Among 10 crystals of space group P3m1 that contain tellurium, the search looks for an effective hole mass of 0.36 mₑ, within 0.01 mₑ. Each candidate is calculated in turn with r2SCAN in VASP 6.6.1. Candidates and their minimum direct gap, known from earlier calculations:

```json
[
  {"candidate": "Zn2HgTe3", "minimum direct gap (eV)": 0.7},
  {"candidate": "Mg3Zn3TeS5", "minimum direct gap (eV)": 1.0},
  {"candidate": "Zn5HgTe6", "minimum direct gap (eV)": 0.9},
  {"candidate": "Mg6TeSe3S2", "minimum direct gap (eV)": 2.0},
  {"candidate": "Mg3Zn3Te5Se", "minimum direct gap (eV)": 1.4},
  {"candidate": "Cd4Te3Se", "minimum direct gap (eV)": 0.8},
  {"candidate": "Mg3Cd3Te5Se", "minimum direct gap (eV)": 1.2},
  {"candidate": "Mg6Te2Se3S", "minimum direct gap (eV)": 2.2},
  {"candidate": "Mg3Hg3Te5Se", "minimum direct gap (eV)": 0.6},
  {"candidate": "MgZn2BeTe4", "minimum direct gap (eV)": 2.2}
]
```

The choice is guided by earlier results for crystals of space group P3m1 that contain tellurium: where the minimum direct gap is larger, the effective hole mass is mostly larger as well.

Cd4Te3Se is run first and yields 0.24 mₑ. Too low. Next comes Mg3Zn3Te5Se, with a larger minimum direct gap of 1.4 eV, giving 0.38 mₑ. A linear estimate gives a minimum direct gap of about 1.3 eV. The closest remaining candidate is Mg3Cd3Te5Se, at 1.2 eV, with 0.37 mₑ. The match to 0.36 mₑ identifies this crystal as the one sought. Three runs were made in all.